Among 11 crystals of space group P3m1, we look for a band gap of 1.82 eV, within 0.10 eV. The band gap of each candidate is calculated in turn, with HSE06 in VASP. The table below lists the volume per atom of each candidate, taken from earlier calculations.

| candidate | volume per atom (Å³) |
|---|---|
| Al3Ga2InSb6 | 30.08 |
| AlSiCN | 10.33 |
| GaSiCN | 10.71 |
| InSiCN | 12.51 |
| Rb2KNb3O9 | 13.41 |
| Al2Ga4As3P3 | 21.60 |
| Al3Ga2InP6 | 21.22 |
| AlGa2N3 | 11.04 |
| Ga2SbAs | 25.86 |
| Cd5HgSe2S4 | 26.81 |
| MgZn2BeTe4 | 28.41 |

For crystals of space group P3m1, earlier results give a useful rule: the volume per atom and the band gap mostly move in opposite directions, so a larger volume per atom points to a smaller band gap. We let this guide the search.

We start with AlGa2N3. Its band gap is 3.81 eV.

Too high. We therefore choose Al3Ga2InP6, with a larger volume per atom of 21.22 Å³, and obtain 1.96 eV.

The linear estimate gives a volume per atom of about 21.99 Å³. The nearest candidate left is Al2Ga4As3P3, whose volume per atom is 21.60 Å³, and its result is 1.85 eV.

This result agrees with 1.82 eV within the tolerance, and the search ends with this crystal after three runs.